Finding the thickness of a film with (110) faces at which InAs (zinc blende) reaches a target minimum direct gap

Calculations with PW91 in VASP are used to find the thickness of a film with (110) faces that brings the minimum direct gap of InAs (zinc blende) to 0.358 eV, within 0.030 eV. All structures used here had first been relaxed with PBEsol. Calculations can be done at 6.5, 10.8, 15.1 and 19.4 Å and at no other setting.

The search begins at 10.8 Å, with a result of 0.666 eV. The result exceeds the target, and a single run gives no direction. A second run at 15.1 Å yields 0.491 eV. Moving in the same direction, since the last step did not go far enough, the next run at 19.4 Å yields 0.374 eV. The result lies close enough to 0.358 eV, so the search stops after three runs.